### Adjusting pressure to reach a set mean nearest-neighbour distance for VMoS5 (I4mm)

Search over the pressure for VMoS5 (I4mm), target mean nearest-neighbour distance 2.165 Å, tolerance 0.004 Å. Method PBE, program VASP. The calculations can be done at 0, 2, 4 and 8 GPa and at no other settings.

Starting at 0 GPa, the result is 2.214 Å. With the value too high, 4 GPa is taken next, since pressure usually brings the atoms closer together. Obtained: 2.167 Å. The target was 2.165 Å, and this result is within tolerance. Done.